# Setting the mean nearest-neighbour distance of Ba3Ge4 (Cmmm) by biaxial strain in the (001) plane

The goal is the biaxial strain in the (001) plane at which Ba3Ge4 (Cmmm) has a mean nearest-neighbour distance of 2.922 Å, to within 0.001 Å. Each run uses r2SCAN in VASP. The available settings are -1.5, -1, -0.5 and 0 %. No others can be computed.

We start at -1 % and get 2.913 Å. The value so far is too low. Since stretching a crystal usually moves its atoms apart, the next setting is -0.5 %. It gives 2.917 Å. A straight line through the last two runs reaches the target near +0.13 %. The nearest available setting is 0 %, which gives 2.922 Å. This is within the tolerance. The search ends.